At which biaxial strain in the (0001) plane does the strain normal to the plane of LiNbO3 (R3c) reach 1.24 %, within 0.10 %? Calculations with r2SCAN in the unnamed code answer this. Values are available at -2, -1, +1 and +2 %. Other settings have no entries.

First run: at -1 %, 0.59 %.

The value so far is too low. Since a crystal that is stretched in a plane usually gets thinner across it, the next run uses -2 %. It gives 1.20 %. This matches the target of 1.24 % within the tolerance. The search stops after two runs.